We sought, among 9 crystals of space group I4/mmm, a crystal with a density of 5.26 g/cm³ to within 0.20 g/cm³. Candidates were calculated one after another with PBE using VASP 6.6.1. Below, each candidate is listed together with its known mean atomic mass.

```
candidate	mean atomic mass (u)
Mg4Se	35.2
Li3ZrN2	23.3
Ti	47.9
KC2	21.0
TiAl5	30.5
SnSe	98.8
Si2Bi2Te	120.3
CaGe2N3	37.9
PdGe	89.5
```

For crystals of space group I4/mmm, earlier results indicate that the density is mostly higher where the mean atomic mass is higher. The search made use of this relation.

For TiAl5, the first candidate, the calculation yields 2.56 g/cm³.

To raise the result, we selected a crystal with a higher mean atomic mass: PdGe, at 89.5 u. Its calculation yields 8.44 g/cm³.

Fitting a straight line to the last two points, the target corresponds to a mean atomic mass near 57.6 u. Ti, at 47.9 u, is the nearest candidate left and yields 4.59 g/cm³.

The search concluded without a match. On the basis of the results obtained and the rule that guided the selection, the desired crystal should have a mean atomic mass between 47.9 u and 89.5 u, but none of the untried candidates falls within this interval. The closest result was that of Ti, at 4.59 g/cm³.